### Biaxial strain in the (10-10) plane as a means to set the mean nearest-neighbour distance of Si7Ge5 (P3m1)

For Si7Ge5 (P3m1), the mean nearest-neighbour distance is to reach 2.3875 Å, within 0.0010 Å. The biaxial strain in the (10-10) plane needed for this is found with PET-OMat-S calculations in UPET 0.3.1. The calculations cover only the settings -1.5, -1, -0.5 and 0 %.

Starting at 0 %, the value is 2.4024 Å. The next run uses -0.5 % and gives 2.3947 Å. This choice follows from the last result, which was too high, and from the fact that stretching a crystal usually moves its atoms apart. A linear estimate from the last two runs puts the target near -0.97 %. The closest available setting is -1 %, which gives 2.3873 Å. With this, the target is reached. Three runs were needed in total.